For ZnO (rock salt), we look for the strain along [110] under uniaxial stress at which the minimum direct gap equals 3.333 eV within 0.010 eV. Each run uses G0W0@PBE in VASP. The crystal structures used here come from an earlier relaxation with PBEsol. We can run the calculation only at -1, 0, +1 and +2 %.

A first calculation at 0 % returns 3.429 eV.

We are above the target but cannot yet tell which way to move, so we calculate at -1 % as well. This gives 3.432 eV.

The previous step moves away from the target. We therefore run at +1 %, on the opposite side, and obtain 3.333 eV.

This lies within the tolerance, and the search ends after three runs.

All runs from the preceding discussion appear in the table below in the order of their execution.

```
strain (%),minimum direct gap (eV)
0,3.429
-1,3.432
1,3.333
```